We seek the biaxial strain in the (001) plane at which ScS (rock salt) attains a density of 3.501 g/cm³ to within 0.010 g/cm³, determining it through MACE-MPA-0 calculations in MACE. Only the settings -1, 0, +1 and +2 % are accessible to the calculations, which restricts the comparison to these points.

A calculation at 0 % provides the starting value of 3.630 g/cm³.

The result so far was too high, and since stretching a crystal usually lowers its density, the next run used +1 %, which gave 3.566 g/cm³.

A straight line through the last two runs reaches the target at about +2.0 %, and the nearest available setting, +2 %, gives 3.503 g/cm³.

Since this meets the target of 3.501 g/cm³ within the tolerance, the search ended here, having required three runs in all.

The runs described above are collected in the following table in the order in which they were carried out.

<table>
<tr><th>strain (%)</th><th>density (g/cm³)</th></tr>
<tr><td>0</td><td>3.630</td></tr>
<tr><td>1</td><td>3.566</td></tr>
<tr><td>2</td><td>3.503</td></tr>
</table>